I search 11 crystals that contain titanium for a formation energy of -0.533 eV/atom, within 0.090 eV/atom. Each candidate gets its own PBE calculation in GPAW 26.7.0. Here is the mean nearest-neighbour distance for each candidate, as known from earlier calculations.

```
candidate	structure	mean nearest-neighbour distance (Å)
HfTiN2	C2/m	2.163
ZrTi2Pb3O9	Pmm2	2.020
TiGe2	I4/mmm	2.768
Ti2O3	R-3c	2.023
TiMoSi2	Pmc2_1	2.499
CsTiTlAgF6	F-43m	2.273
Ti4Ta3VC8	C2/m	2.173
Y2MgTiS6	P-6m2	2.510
TiIr6SiGe5	P-6m2	2.516
TiTaSi2	Immm	2.582
PbTiO3	Amm2	1.982
```

Earlier results for crystals that contain titanium show that those with a larger mean nearest-neighbour distance mostly have a higher formation energy, and I use that to guide the choice.

1. For HfTiN2, the first candidate, the formation energy comes out at -1.669 eV/atom.
2. The value is too low. Next is TiMoSi2, with a larger mean nearest-neighbour distance of 2.499 Å, and it gives -0.493 eV/atom.

That is within the tolerance, so this is the crystal the search was for.